## Finding the biaxial strain in the (001) plane that gives TaPb2BiO6 (Amm2) a target strain normal to the plane

At what biaxial strain in the (001) plane does the strain normal to the plane of TaPb2BiO6 (Amm2) reach 1.93 %, within 0.20 %? We answer this with MACE-MPA-0 calculations in MACE. Calculations can only be run at the following settings: -1, -0.5, +0.5 and +1 %.

A first calculation at -0.5 % yields 1.00 %.

The value so far is too low. Since a crystal that is stretched in a plane usually gets thinner across it, the next run uses -1 %, which gives 2.03 %.

This is close enough to 1.93 %, and the search ends after two runs.

By interpolation, the value 1.93 % itself lies at about -0.951 %.